This section looks for an electron affinity of 4.35 eV among 10 films with (11-20) faces, with a tolerance of 0.09 eV. Calculations use PBEsol in GPAW and are done one by one. Earlier calculations give the mean nearest-neighbour distance for each candidate. These values are listed below.

| candidate | crystal structure | film | mean nearest-neighbour distance (Å) |
|---|---|---|---|
| AlAs(11-20) | wurtzite | 10.0 Å | 2.437 |
| MgCdTe2(11-20) | P3m1 | 6.9 Å | 2.746 |
| CaGaAgSb2(11-20) | P3m1 | 9.1 Å | 2.758 |
| AlAgTe2(11-20) | P3m1 | 4.4 Å | 2.573 |
| Ge5C(11-20) | P3m1 | 7.5 Å | 2.216 |
| GaBSb2(11-20) | P3m1 | 7.9 Å | 2.339 |
| SrAl2GaAs(11-20) | P3m1 | 8.5 Å | 2.657 |
| Zn2HgTe3(11-20) | P3m1 | 4.4 Å | 2.590 |
| NaLi5P2(11-20) | P3m1 | 4.3 Å | 2.468 |
| K4HgP2(11-20) | R-3m | 11.2 Å | 2.828 |

Earlier results for films with (11-20) faces show that those with a larger mean nearest-neighbour distance mostly have a smaller electron affinity. This guides the choice.

1. AlAgTe2(11-20) is calculated first. The electron affinity is 3.35 eV.
2. The value is below the target, so we pick a smaller mean nearest-neighbour distance. GaBSb2(11-20) has 2.339 Å and gives 4.25 eV.
3. This is too low. A crystal with a smaller mean nearest-neighbour distance is next: Ge5C(11-20), with 2.216 Å. It gives 4.49 eV.

The search stopped after three runs. According to the results and the search rule, the wanted mean nearest-neighbour distance lies between 2.216 Å and 2.339 Å. No untried candidate has a mean nearest-neighbour distance in this range. The closest result was 4.25 eV, for GaBSb2(11-20).